This search varies the strain along [110] under uniaxial stress for LiSbO2 (P4mm). The target is a minimum optical phonon frequency of 250.9 cm⁻¹, give or take 0.7 cm⁻¹. The calculations use rev-vdW-DF2 in VASP 6.6.1. Calculations can be done for -1.6, -0.8, 0, +0.8 and +1.6 % and for no other setting.

First run: at 0 %, the value is 246.7 cm⁻¹. This is too low. One run does not show which way to go. A second run at -1.6 % gives 251.0 cm⁻¹. This is within the tolerance of the target, 250.9 cm⁻¹. The search ends here, after two runs.